Adjusting the mean nearest-neighbour distance of MgZn2O3 (Cm) by biaxial strain in the (100) plane

The question for MgZn2O3 (Cm) is at which biaxial strain in the (100) plane its mean nearest-neighbour distance reaches 1.976 Å, within 0.001 Å. We answer it with PBEsol calculations in VASP 6.6.1. Runs exist for -1.2, 0, +1.2 and +2.4 % and for no other settings, so the question has to be answered on this grid.

The first run, at 0 %, gives 1.968 Å. As stretching a crystal usually moves its atoms apart, and the present value is too low, the search moves towards +1.2 %. With this setting we obtain 1.976 Å. The result therefore meets the target of 1.976 Å within the tolerance, and we end the search.